The question here is which of 11 crystals that contain aluminium has a minimum direct gap of 1.16 eV, within 0.04 eV. We calculate the minimum direct gap for one candidate at a time with WC in ABINIT.

From previous calculations, we already know the mean nearest-neighbour distance of every candidate. They are listed below.

```
candidate         structure  mean nearest-neighbour distance (Å)
Al2SbAs                P3m1                               2.5181
LiAlTe2                P3m1                               2.7508
AlInP2                 P3m1                               2.4125
AlGa2As2P              P3m1                               2.4072
LiZrAlPd              F-43m                               2.7325
LiHfAlPd              F-43m                               2.7164
LiTiAlPd              F-43m                               2.6416
AlBiO3     cubic perovskite                               2.0333
AlAgS2                 P3m1                               2.4015
AlAs            zinc blende                               2.4580
GaAlP2                P-4m2                               2.3636
```

Earlier results for crystals that contain aluminium show that those with a larger mean nearest-neighbour distance mostly have a smaller minimum direct gap. We use that to pick the next candidate.

The first candidate is AlBiO3, and its minimum direct gap comes out as 1.93 eV. That is too high. The next candidate, GaAlP2, has a larger mean nearest-neighbour distance (2.3636 Å) and gives 1.55 eV. Drawing a straight line through the last two points, the target should be near a mean nearest-neighbour distance of 2.7026 Å. We take LiHfAlPd (2.7164 Å), the nearest one left, and get 1.31 eV. That is too high, so we pick a crystal with a larger mean nearest-neighbour distance next: LiAlTe2, whose mean nearest-neighbour distance is 2.7508 Å. It gives 1.18 eV. The result falls inside the tolerance, so this crystal is the one we were after.